At which biaxial strain in the (0001) plane does the mean nearest-neighbour distance of Cd4TeSeS2 (R3m) reach 2.5666 Å, within 0.0010 Å? This is determined by calculations with Stillinger-Weber in LAMMPS 22 Jul 2025. No settings other than -2, -1, 0, +1 and +2 % were considered in the calculations.

A first run is made at 0 %. It gives 2.5745 Å.

The next run used -2 %, which gave 2.5596 Å. This setting was chosen on the side indicated by physics, since stretching a crystal usually moves its atoms apart and the preceding value was too high.

The last two runs, joined by a straight line, place the target at about -1.1 %. At -1 %, the nearest setting available, 2.5669 Å is obtained.

The target 2.5666 Å is thereby reached within the tolerance, and no further runs were made.

For reference, all runs are collected below in the order in which they were performed.

| strain (%) | mean nearest-neighbour distance (Å) |
|---|---|
| 0 | 2.5745 |
| -2 | 2.5596 |
| -1 | 2.5669 |